This search looks among 13 crystals that contain indium for one with an effective hole mass of 0.229 mₑ, within 0.004 mₑ. Candidates are calculated one by one with r2SCAN+rVV10 in VASP 6.6.1. The crystal structures were relaxed beforehand with another method, r2SCAN+D3(BJ).

Earlier calculations give the band gap of each candidate. The table lists these values.

<table>
<tr><th>candidate</th><th>structure</th><th>band gap (eV)</th></tr>
<tr><td>In4Se3S</td><td>Pm</td><td>0.9</td></tr>
<tr><td>GaIn3Te4</td><td>Pm</td><td>0.6</td></tr>
<tr><td>GaIn3Se3S</td><td>P3m1</td><td>0.9</td></tr>
<tr><td>In4Se3S</td><td>Cm</td><td>0.9</td></tr>
<tr><td>GaInSe2</td><td>P-3m1</td><td>0.9</td></tr>
<tr><td>Ga7InSe8</td><td>P3m1</td><td>1.2</td></tr>
<tr><td>InB6N7</td><td>Fmm2</td><td>3.4</td></tr>
<tr><td>Ga3In5Se5S3</td><td>Pm</td><td>1.1</td></tr>
<tr><td>In8Se5S3</td><td>Cm</td><td>1.0</td></tr>
<tr><td>Ga2In4TeSe5</td><td>Cm</td><td>0.7</td></tr>
<tr><td>In2SeS</td><td>Pnma</td><td>1.1</td></tr>
<tr><td>GaInSeS</td><td>R3m</td><td>1.3</td></tr>
<tr><td>In6Te2Se3S</td><td>Cm</td><td>0.8</td></tr>
</table>

We choose candidates using a trend in earlier results for crystals that contain indium. In these, the effective hole mass is mostly larger when the band gap is larger.

1. The first candidate is In8Se5S3. Its effective hole mass comes out at 0.274 mₑ.
2. Since the value is too high, we move to a smaller band gap. The candidate is In4Se3S (Pm) (0.9 eV), which gives 0.243 mₑ.
3. This is too high, so the next candidate has a smaller band gap: In6Te2Se3S, with 0.8 eV. It gives 0.245 mₑ.
4. For In6Te2Se3S, the value moved away from the target. The rule of thumb fails here, and the band gap alone does not decide the result. The search continues. Since the value is too high, we move to a smaller band gap. The candidate is Ga2In4TeSe5 (0.7 eV), which gives 0.228 mₑ.

This is the crystal we were looking for. No more candidates are needed.